**Finding the biaxial strain in the (0001) plane for a target mean nearest-neighbour distance in ThGa2 (P6/mmm)**

Target: a mean nearest-neighbour distance of 2.687 Å ± 0.003 Å for ThGa2 (P6/mmm), by adjusting the biaxial strain in the (0001) plane. Calculations: r2SCAN, the unnamed code. Only the settings -1.5, -0.75, 0, +0.75 and +1.5 % are available for runs.

At 0 %, the calculation gives 2.713 Å. The value so far is too high. Since stretching a crystal usually moves its atoms apart, the next setting is −1.5 %, which gives 2.687 Å. This meets the target of 2.687 Å within tolerance, and the search ends after two runs in total.